At which pressure does the change in volume per atom of Sr2ZrTiO6 (Pmm2) reach -2.7 %, within 0.2 %? PBEsol calculations in VASP 6.6.1 are used to find out. Runs are available only at 2, 4, 6 and 8 GPa.

The search starts at 2 GPa, where the value is -1.4 %.

The first result, obtained at the outermost setting, exceeds the target. All remaining settings therefore lie in one direction, and the next run, with 4 GPa, gives -2.6 %.

The search is complete after two runs, since this value is within the tolerance.